I looked for the biaxial strain in the (001) plane at which the density of HfNi4Sn (F-43m) hits 11.07 g/cm³ (tolerance 0.02 g/cm³), using PET-OMAD-S in UPET. Runs are only available at -2, -1, 0, +1 and +2 %.

A first run at +2 % gives 10.97 g/cm³.
The value is too low, and since stretching a crystal usually lowers its density, the next run uses +1 %. It gives 11.06 g/cm³.
This is within the tolerance, and the search is done.